The aim is to find the biaxial strain in the (001) plane at which the in-plane stress of Ba2ZrSnO6 (P4/mmm) reaches 7.583 GPa, within 0.800 GPa. Calculations with PBEsol in Quantum ESPRESSO are used to answer this. Runs can be performed at -2.4, -1.2, +1.2 and +2.4 %, and at no settings in between.

The search begins at −2.4 %, with a result of −9.209 GPa. At this point the result is too low. It is known that more stretching needs more tensile stress. This points the search toward −1.2 %, where the value is −4.318 GPa.

A linear estimate from the last two results places the target near +1.7 %, so the next run is at +1.2 %, the closest available setting. It yields 3.768 GPa. From the last two runs, a linear estimate puts the target at about +2.3 %. The closest setting available is +2.4 %, and there the result is 7.091 GPa. The value is close enough to the target, and the search ends after four runs.